The aim is to find the biaxial strain in the (001) plane that gives BaSrIrO4 (I4mm) a volume per atom of 14.25 Å³, to within 0.03 Å³. We run calculations with PBEsol in VASP to find it. Only the following settings are possible for the runs: -3, -2, -1 and 0 %.

We start at 0 %. The result is 14.45 Å³.

The value so far is too high. We know that stretching a crystal usually gives it more volume. So the next run used -1 %. It gave 14.25 Å³.

So the target of 14.25 Å³ is met within the tolerance. It took two runs.